Search over biaxial strain in the (11-20) plane for a chosen mean nearest-neighbour distance of TiSiC2 (P6_3mc)

The mean nearest-neighbour distance of TiSiC2 (P6_3mc) was to be brought to 1.9172 Å, within 0.0020 Å, by choosing the biaxial strain in the (11-20) plane. Each run used SCAN in VASP. Runs were possible only at -1.6, -0.8, 0, +0.8 and +1.6 %.

Run 1 was made at 0 % and gave 1.9280 Å. The value so far was too high. Since stretching a crystal usually moves its atoms apart, the next run used -1.6 %, which gave 1.9068 Å.

A straight line through the two latest runs gave about -0.82 % for the target, so the next run was at -0.8 %, the closest available. It gave 1.9170 Å. This was within the tolerance, and the search for 1.9172 Å ended after three runs.